Which of the films that contain tantalum reaches the wanted density of states near the Fermi level

Out of 13 films that contain tantalum, one with a density of states near the Fermi level of 0.59 states/eV per atom is sought, within 0.04 states/eV per atom. Each candidate is calculated in turn with PBE in VASP.

The mean nearest-neighbour distance of each candidate is known from earlier calculations:

```
candidate,crystal structure,film,mean nearest-neighbour distance (Å)
Ta3CN2(010),Ama2,13.6 Å,2.0654
TaNbSi2(010),Amm2,8.2 Å,2.6008
Ta2SeC(11-20),P-6m2,4.8 Å,2.2531
Ta2W4Mo3(001),–,"14 Å, Ta at the surface",2.7205
TiTaCoRu(110),P4mm,4.4 Å,2.4571
TiTaW2(010),–,"9 Å, Ti at the surface",2.7059
Ta2NbC3(110),–,"10 Å, Nb at the surface",2.1684
Ta2Ni(101),I4/mcm,5.8 Å,2.5390
TaN(11-20),WC type,7.4 Å,2.1520
TaC(110),rock salt,14.3 Å,2.1887
Ta2Co(101),I4/mcm,3.9 Å,2.3817
Ta2Se(100),P4/nmm,8.4 Å,2.6823
TaNi2Pd2Si2Ge(010),–,"12 Å, Ta at the surface",2.3972
```

Among films that contain tantalum, a larger mean nearest-neighbour distance mostly goes with a higher density of states near the Fermi level, according to earlier results. The search uses this as a guide.

1. For a start, TiTaCoRu(110) is taken. Its density of states near the Fermi level is 0.83 states/eV per atom.
2. Since the value is too high, Ta2Co(101) is chosen next for its smaller mean nearest-neighbour distance, 2.3817 Å. It gives 1.30 states/eV per atom.
3. Contrary to the rule of thumb, Ta2Co(101) takes the value away from the target. So the mean nearest-neighbour distance does not settle everything. The search proceeds. Since the value is too high, Ta3CN2(010) is chosen next for its smaller mean nearest-neighbour distance, 2.0654 Å. It gives 0.38 states/eV per atom.
4. By a linear estimate from the last two results, the target lies near a mean nearest-neighbour distance of 2.1376 Å. The closest candidate left is TaN(11-20) (2.1520 Å). It gives 0.54 states/eV per atom.
5. A straight line through the last two results reaches the target at a mean nearest-neighbour distance near 2.1791 Å. Next is TaC(110), closest at 2.1887 Å, which gives 0.38 states/eV per atom.
6. For TaC(110) the value went the wrong way, contrary to the rule of thumb. The mean nearest-neighbour distance alone does not decide the outcome, and the search continues. Since the value is too low, Ta2SeC(11-20) is chosen next for its larger mean nearest-neighbour distance, 2.2531 Å. It gives 0.62 states/eV per atom.

This crystal meets the target, which ends the search after six runs.